A series of PBEsol calculations with Quantum ESPRESSO 7.5 was used to identify the biaxial strain in the (001) plane at which the mean nearest-neighbour distance of NbWO5 (Amm2) comes to 1.9144 Å, within 0.0020 Å. Calculations are available only at the following settings: -2.4, -1.2, 0, +1.2 and +2.4 %.

The first setting, +1.2 %, gives a value of 1.9239 Å. It is known that stretching a crystal usually moves its atoms apart. As the value so far was too high, the search moved to 0 %, where the result was 1.9144 Å. With the target of 1.9144 Å reproduced within the tolerance, the search is complete.